Among 14 crystals that contain gold, the one with a maximum zone-centre phonon frequency without LO shift of 150.0 cm⁻¹, within 10.0 cm⁻¹, was sought. The maximum zone-centre phonon frequency without LO shift was calculated for one candidate at a time at the PET-OMat-S level with UPET.

Values of the mean nearest-neighbour distance are available from earlier calculations for all candidates and are collected in the following table.

<table>
<tr><th>candidate</th><th>mean nearest-neighbour distance (Å)</th></tr>
<tr><td>InAuBi (half-Heusler)</td><td>2.990</td></tr>
<tr><td>CdAu (CsCl type)</td><td>2.937</td></tr>
<tr><td>AuPd2Ge (Heusler)</td><td>2.764</td></tr>
<tr><td>Na3AuCl4 (I4/mmm)</td><td>2.791</td></tr>
<tr><td>Zn2AuIrGe2 (R3m)</td><td>2.560</td></tr>
<tr><td>ZrAu2 (I4/mmm)</td><td>2.936</td></tr>
<tr><td>CoAgAu4Sn6 (P3m1)</td><td>2.764</td></tr>
<tr><td>Li3Au5 (P3m1)</td><td>2.736</td></tr>
<tr><td>FeAu7 (Fm-3m)</td><td>2.910</td></tr>
<tr><td>Al3AuRu2 (P4/mmm)</td><td>2.595</td></tr>
<tr><td>Cu5Au2 (C2/m)</td><td>2.582</td></tr>
<tr><td>Li2TiAu (P4/mmm)</td><td>2.682</td></tr>
<tr><td>LiAuIr (Imma)</td><td>2.690</td></tr>
<tr><td>GaCo4AuS8 (F-43m)</td><td>2.275</td></tr>
</table>

The choice of the next candidate was based on earlier results for crystals that contain gold, according to which a larger mean nearest-neighbour distance is mostly accompanied by a lower maximum zone-centre phonon frequency without LO shift.

1. For LiAuIr, the first candidate, the maximum zone-centre phonon frequency without LO shift was calculated as 268.8 cm⁻¹.
2. The value being above the target, the next candidate was FeAu7, which has a larger mean nearest-neighbour distance (2.910 Å). It gave 149.1 cm⁻¹.

This crystal is therefore the one that was sought, and the search was ended.